Dependence of the in-plane stress of NaF (rock salt) on biaxial strain in the (111) plane

For NaF (rock salt), the aim is an in-plane stress of -1.0 GPa within 0.2 GPa, reached by varying the biaxial strain in the (111) plane. The runs use PBE in CP2K 2026.2. Calculations are available only at the settings -2, -1, +1 and +2 %.

The search begins at -2 %, where the result is -1.9 GPa. It is known that more stretching needs more tensile stress. As the result so far is too low, the search moves to -1 %, where the value is -0.9 GPa. This satisfies the tolerance, which concludes the search.